We want the strain along [100] under uniaxial stress that brings the uniaxial stress of Pt4Si3Ge (Pm) to 2.36 GPa, with a tolerance of 0.20 GPa. To find it, we run calculations with PET-OMAD-S in UPET 0.3.1 at several settings. The available settings are limited to -2, -1, +1 and +2 %.

The first run, at -2 %, gives -2.32 GPa. The current value is too low, and more stretching needs more tensile stress. Both together point to +1 % as the next setting. Running it gives 1.14 GPa.

Drawing a straight line through the last two points, we expect the target near +2.1 %. We run the closest setting, +2 %, and get 2.30 GPa. That is close enough to the target of 2.36 GPa, and we can stop.

The table below lists every run described above, in the order in which it was made.

```
strain (%)	uniaxial stress (GPa)
-2	-2.32
1	1.14
2	2.30
```